A crystal with a chosen maximum zone-centre phonon frequency without LO shift from among crystals that contain indium

This section follows a search among 11 crystals that contain indium for a maximum zone-centre phonon frequency without LO shift of 258.0 cm⁻¹, within 20.0 cm⁻¹, in which the candidates are calculated one at a time with PET-OMat-S in UPET 0.3.1.

Previous calculations have already established the bulk modulus of the candidates, and these values are listed here.

```
candidate,bulk modulus (GPa)
Ga3InSb2As2 (Amm2),48
Al11In (Amm2),67
Ga2In2Bi3As (Pmm2),35
ScAl2InN4 (P3m1),152
Al2In3AsP4 (R3m),64
Al2InB5N8 (I-4m2),242
In8SbAs2P5 (R3m),51
Cr3In2Fe3 (P-6m2),102
InCuAgPd (P3m1),91
AlInTe3 (P6_3/mmc),40
GaInBiAs (Pmm2),40
```

The candidates are chosen with a rule drawn from earlier results for crystals that contain indium, in which those with a higher bulk modulus have mostly shown a higher maximum zone-centre phonon frequency without LO shift. For the first candidate, InCuAgPd, the maximum zone-centre phonon frequency without LO shift is found to be 200.6 cm⁻¹. The value is below the target, and the next candidate is therefore ScAl2InN4, whose bulk modulus of 152 GPa is higher. Its result is 773.9 cm⁻¹. Taking the last two results as lying on a straight line, one expects the target near a bulk modulus of 97 GPa. We therefore calculate Cr3In2Fe3, whose bulk modulus of 102 GPa is the closest left, and obtain 257.7 cm⁻¹. This is the crystal that was sought, and the search ends here.